Which of 8 crystals that contain tellurium has a Young's modulus of 38 GPa, within 1 GPa? To find out, I calculated the Young's modulus of the candidates one at a time with WC in GPAW.

The table below lists the volume per atom of each candidate, as known from earlier calculations.

| candidate | volume per atom (Å³) |
|---|---|
| HgTe (wurtzite) | 34.7 |
| MgTe (wurtzite) | 33.3 |
| AlGaTeSeS (Cc) | 26.6 |
| BeTe (wurtzite) | 22.1 |
| LaTe (rock salt) | 32.7 |
| HgTe (zinc blende) | 34.6 |
| Al2TeSeS (Cc) | 26.3 |
| ZnTe (wurtzite) | 27.8 |

Earlier results for crystals that contain tellurium show that those with a larger volume per atom mostly have a lower Young's modulus. I used this to guide the choice of candidates.

I began with ZnTe, whose Young's modulus came out as 62 GPa. As the value was too high, I moved to LaTe, whose volume per atom of 32.7 Å³ is larger. It gave 64 GPa. The result for LaTe moved away from the target, against the rule of thumb, so the volume per atom is evidently not all that counts. I continued the search nonetheless. As the value was too high, I moved to HgTe (zinc blende), whose volume per atom of 34.6 Å³ is larger. It gave 37 GPa. This is the crystal sought. The search took three runs in total.